Choosing the strain along [010] under uniaxial stress for a set uniaxial stress in TaVIn2O8 (Amm2)

At which strain along [010] under uniaxial stress does the uniaxial stress of TaVIn2O8 (Amm2) reach 3.0 GPa, within 0.3 GPa? Calculations with PBEsol in VASP answer this. The available settings are limited to -2.4, -1.2, +1.2 and +2.4 %.

The search starts at +1.2 %. The result is 1.5 GPa. So far the value is too low. It is known that more stretching needs more tensile stress. This points to +2.4 % as the next setting. The result is 3.1 GPa.

This matches the target of 3.0 GPa within the tolerance. The search stops here. An exact value of 3.0 GPa would lie at about +2.32 %, by interpolation between the runs.